### Formation energy among crystals of space group Cmcm that contain fluorine

The search looked for a formation energy of -2.60 eV/atom, within 0.05 eV/atom, among 8 crystals of space group Cmcm that contain fluorine. Each candidate was calculated in turn in UPET 0.3.1 at the PET-MAD-S 1.6 level.

The candidates are listed below with their known mean atomic mass.

| candidate | mean atomic mass (u) |
|---|---|
| CaLiF3 | 20.8 |
| NaMgF3 | 20.9 |
| LiMgF3 | 17.6 |
| NaBF4 | 18.3 |
| NaGaF4 | 28.1 |
| NaAlF4 | 21.0 |
| MgZnHF3 | 24.6 |
| Cd2SnF6 | 50.8 |

The choice of candidates followed earlier results for crystals of space group Cmcm that contain fluorine, in which a higher mean atomic mass mostly came with a higher formation energy.

NaBF4 was calculated first. Its formation energy was -3.20 eV/atom. Since the value fell short of the target, the next candidate was Cd2SnF6, with a higher mean atomic mass of 50.8 u. Its result was -2.44 eV/atom. Since the value exceeded the target, the next candidate was NaGaF4, with a lower mean atomic mass of 28.1 u. Its result was -2.98 eV/atom. After three runs, the search ended without a match. The results so far and the rule that guided the search placed the mean atomic mass of the wanted crystal between 28.1 u and 50.8 u, but none of the untried candidates fell in that range. The closest result was that of Cd2SnF6, at -2.44 eV/atom.